## Finding the thickness of a film with (100) faces that gives SrAl4 (I4/mmm) a chosen work function

Calculations with r2SCAN, run in VASP 6.6.1, can tell us at which thickness of a film with (100) faces the work function of SrAl4 (I4/mmm) comes to 3.691 eV, within a tolerance of 0.010 eV. The calculations can only be carried out at a fixed set of settings, namely 6.6, 8.8, 11 and 13.2 Å.

At 8.8 Å, the starting point, the result is 3.747 eV. Since the result lies above the target and one run says nothing about the trend, a second run follows at 6.6 Å. The result is 3.921 eV. The result went in the wrong direction, so the search switches to the other side, at 11 Å, which gives 3.690 eV. This is close enough to the target of 3.691 eV, so the search stops after three runs.